Goal: among 12 crystals that contain sulfur, find one with a minimum direct gap of 4.031 eV within 0.100 eV. The minimum direct gap is computed with LAK in VASP 6.6.1 for one candidate after another. The crystal structures were relaxed beforehand with r2SCAN. For each candidate I already have the mean atomic mass:

```
candidate,mean atomic mass (u)
Cd2SeS (Pmn2_1),84.0
SrAgHS (P4/nmm),57.1
BaCSNCl (P2_1/m),46.2
ZnBeS2 (I-42d),34.6
Ge2Sb2S5 (Cm),61.0
Zr3HfS8 (Amm2),59.1
KYS2 (R-3m),48.0
CdPb2S3 (Immm),103.8
Sn4Se5S3 (Cm),80.5
PbSeS (P4/mbm),106.1
AgHgAsS3 (Cc),79.9
SnPb4Se3S2 (R-3m),124.9
```

Earlier results for crystals that contain sulfur show that those with a higher mean atomic mass mostly have a smaller minimum direct gap. This relation guides the choice among the candidates.

1. The first calculation, for Ge2Sb2S5, gives a minimum direct gap of 0.469 eV.
2. Since the result is below the target, I picked a crystal with a lower mean atomic mass: ZnBeS2, at 34.6 u. It gives 3.984 eV.

The result meets the target value 4.031 eV, so this is the crystal I was looking for.